# Matching a target effective electron mass within crystals that contain titanium

This search covers 13 crystals that contain titanium. The target effective electron mass is 0.890 mₑ, within 0.080 mₑ. Candidates are calculated one after the other with revTPSS in VASP 6.6.1. The crystal structures were relaxed beforehand with r2SCAN, a different method. The minimum direct gap of every candidate is known from earlier calculations:

| candidate | minimum direct gap (eV) |
|---|---|
| SrCaHfTiO6 (F-43m) | 2.6 |
| Sr3HfTiO7 (I4mm) | 2.2 |
| Ba2TiPbO6 (P4/mmm) | 1.4 |
| Ba3Ti2SnO9 (Cmmm) | 2.5 |
| ZrTiO4 (Pmmn) | 2.4 |
| NaLaTi2O6 (Fm-3m) | 1.9 |
| LiTiSnBiO6 (R3) | 2.4 |
| TiSiO4 (P321) | 3.8 |
| Zr2HfTiO8 (C222) | 3.1 |
| Ba3HfTi2O9 (Cmmm) | 2.3 |
| Ba3ZrTi2O9 (Cmmm) | 2.3 |
| Ti2InAgO6 (I-42m) | 1.5 |
| TiRuO3 (Cc) | 0.9 |

The choice uses a trend seen before in crystals that contain titanium. Crystals of this kind with a larger minimum direct gap mostly have a larger effective electron mass.

Ba2TiPbO6 is calculated first. The effective electron mass is 0.292 mₑ.

Below the target. Next candidate: NaLaTi2O6, with a larger minimum direct gap of 1.9 eV. Result: 0.552 mₑ.

A linear estimate places the target near a minimum direct gap of 2.5 eV. The next candidate is Ba3Ti2SnO9 (2.5 eV), the closest of those remaining, with a result of 2.196 mₑ.

A straight line through the last two results puts the target at a minimum direct gap of about 2.0 eV. Of the candidates left, Sr3HfTiO7 comes nearest with 2.2 eV, and it gives 0.661 mₑ.

Too low. So the next candidate has a larger minimum direct gap. This is ZrTiO4, at 2.4 eV. Result: 0.947 mₑ.

This crystal meets the target. The search is complete.